At what biaxial strain in the (0001) plane does the density of BaHfFe2O6 (R3) reach 7.30 g/cm³, to within 0.01 g/cm³? We answer this with calculations using PBEsol in VASP. We can carry out runs at -3.6, -2.4, -1.2 and 0 % and at no other settings.

Our first calculation is made at 0 %. It gives 7.20 g/cm³.

So far the value is too low. Physics gives a clear hint here: stretching a crystal usually lowers its density. Following that hint, we move to -1.2 % and obtain 7.30 g/cm³.

This is within the tolerance, and the search ends here after two runs.